### Finding the biaxial strain in the (001) plane that gives MgSiO3 (C2/c) a set mean nearest-neighbour distance

This section looks at the mean nearest-neighbour distance of MgSiO3 (C2/c). We look for the biaxial strain in the (001) plane where it equals 1.701 Å, within 0.001 Å. All runs use r2SCAN in VASP. The runs are limited to -3, -1.5, 0, +1.5 and +3 %.

We begin with a run at -3 %. It gives 1.682 Å.
It is known that stretching a crystal usually moves its atoms apart. The current value is too low, so the next setting was 0 %. This run gave 1.695 Å.
Fitting a straight line to the last two runs, we expect the target at about +1.4 %. We run at +1.5 %, as close as we can get. The result is 1.699 Å.
The last step helped, but it was too small. The next run is at +3 %, further on. It gives 1.702 Å.
This result is within the tolerance. The search took four runs in total.